Calculations with PBEsol, run in FLEUR MaX-R8.1, are used to find the biaxial strain in the (100) plane that gives CuBSe2 (I-42d) a band gap of 1.39 eV within 0.01 eV. Structural relaxation had been carried out earlier with HSE06, not with the method of these calculations. The runs are restricted to the settings -0.5, 0, +0.5 and +1 %. Intermediate values cannot be computed.

At 0 %, the first calculation yields 1.35 eV.

This is too low. One run does not show which direction to take, so a second run is made at +0.5 %. It gives 1.38 eV.

This is within the tolerance, and the search ends here.